The question is which strain along [010] under uniaxial stress gives AlGa3O6 (Cm) a minimum direct gap of 2.71 eV, within a tolerance of 0.01 eV. Each step is a calculation with PBEsol, carried out in VASP. Because runs can only be performed at -2, -1, 0, +1 and +2 %, the question comes down to choosing among these settings.

Starting at 0 %, the calculation returns 2.81 eV. Since the value is too high and the direction is not yet known, a second run is made at +1 %. It yields 2.76 eV. Fitting a straight line to the last two points puts the target near +2.0 %. At +2 %, the nearest setting available, the result is 2.71 eV. The result sits close enough to the target to count as a hit, and the search finishes after three runs.